The minimum direct gap of AlAs (zinc blende) should reach 1.587 eV within 0.050 eV. The thickness of a film with (110) faces is varied to find the point. Method: PBE, program: VASP. Calculations can be done for 6.1, 10.1, 14.2 and 18.2 Å and for no other settings.

Starting point: 10.1 Å. Result: 1.310 eV.

Below target. With one point the trend is unknown, so 6.1 Å is tried next. Result: 0.590 eV.

The value moved away from the target. 14.2 Å, on the other side, gives 1.418 eV.

The last step went the right way but not far enough. The next run is at 18.2 Å. It gives 1.555 eV.

The target was 1.587 eV. This result is within the tolerance. No further runs are needed.